At which strain along the line at right angles to a shortest lattice vector under uniaxial stress does the band gap of MoS2 (single layer) reach 1.59 eV, within 0.01 eV? Answered by PBE calculations in VASP 6.6.1. Runs are possible only at 0, +0.5, +1 and +1.5 %.

At +0.5 % the result is 1.63 eV.

The result is too high. To find the direction, a run at +1 % follows: 1.59 eV. The target of 1.59 eV is met within tolerance, so the search stops here.